Question: at which pressure does the volume per atom of KZnF3 (cubic perovskite) reach 13.33 Å³, within 0.08 Å³? Answered with PW91 calculations in GPAW. Calculations can be done at 0, 3, 6 and 12 GPa only.

First run at 6 GPa: 12.89 Å³. The last result is too low, and pressure lowers the volume per atom. The next run therefore uses 3 GPa and gives 13.31 Å³. That lies close enough to the target of 13.33 Å³, and the search stops here after two runs.